One candidate at a time, HSEsol calculations in VASP give the band gap of 11 crystals that contain arsenic, until one reaches 1.972 eV within 0.060 eV. These calculations start from structures relaxed with another method, r2SCAN.

Each candidate's mean atomic mass is available in advance and appears in the table below.

```
candidate     structure  mean atomic mass (u)
Ga3InAs4          P-43m                  78.0
Ga5As3P2           Imm2                  63.5
In5SbAs2P2          R3m                  90.8
Mg5CdAs4          P-42m                  53.4
AlGa2SbAs2         P3m1                  73.0
In5As3P2           Imm2                  86.1
InAs        zinc blende                  94.9
Al3As2P            P3m1                  43.6
Ba6AsPN2          Fm-3m                  95.8
Ba3AsN            Pm-3m                 100.2
Al6Sb2AsP3           Pm                  47.8
```

In crystals that contain arsenic, the band gap is mostly smaller when the mean atomic mass is higher, as earlier results show. The search uses this trend to pick candidates. The search starts with Ba6AsPN2, which gives 0.671 eV. With the value too low, Mg5CdAs4 follows, with a lower mean atomic mass of 53.4 u. It yields 0.853 eV. Too low. The next candidate, Al3As2P, has a lower mean atomic mass of 43.6 u and gives 1.995 eV. With this value inside the tolerance, the crystal is the one sought, and the workflow finishes after three runs.